The question considered here is the biaxial strain in the (110) plane at which CoSi2 (fluorite) attains a Fermi velocity of 7.8 ×10⁵ m/s, with a tolerance of 0.1 ×10⁵ m/s. Calculations with SCAN+rVV10, carried out in VASP, are used to answer it. Calculations are available only at 0, +1, +2 and +3 %.

Initially, a run is made at 0 %. It returns 8.0 ×10⁵ m/s. A value that is too high at the very edge of the range leaves only one direction open. Accordingly, +2 % is tried next, with a result of 7.6 ×10⁵ m/s. A straight line through the two most recent results suggests the target near +1.0 %. The closest available setting is at +1 %, and there the value is 7.8 ×10⁵ m/s. This lies within the tolerance, and no further runs are required.